The aim here is to find, among 11 single layers that contain sulfur, one with an electron affinity of 4.13 eV to within 0.05 eV. Each candidate is calculated in turn using r2SCAN+rVV10 in VASP. The crystal structures had been relaxed beforehand with PBE+D3(BJ). From earlier calculations, we have the following values of band gap for the candidates.

| candidate | band gap (eV) |
|---|---|
| Hf2SeS3 | 1.16 |
| PtSnS4 | 1.43 |
| Hf3TeS5 | 0.17 |
| WS2 | 2.06 |
| WMoS4 | 1.92 |
| Sb2S2IBr | 2.08 |
| Pt2Se3S | 0.36 |
| Bi2Se2S | 1.28 |
| MoSeS | 1.78 |
| NiPS3 | 0.77 |
| SnS2 | 1.87 |

The choice is guided by earlier results for single layers that contain sulfur: those whose band gap is larger mostly have an electron affinity that is smaller.

First up is PtSnS4, which gives 4.96 eV. The last result is too high, which points to a crystal with a larger band gap. For Sb2S2IBr, with 2.08 eV, we get 3.79 eV. A straight line through the last two results puts the target at a band gap of about 1.89 eV. Of the remaining candidates, SnS2 (1.87 eV) comes closest, and it gives 5.21 eV. A linear estimate through the two most recent results gives a band gap of about 2.03 eV. Of the candidates still available, WS2 lies nearest at 2.06 eV, and its result is 3.82 eV. A linear estimate from the last two results points to a band gap near 2.02 eV. The nearest remaining candidate is WMoS4, at 1.92 eV, which yields 4.10 eV. This is the crystal we were looking for, so the search stops here.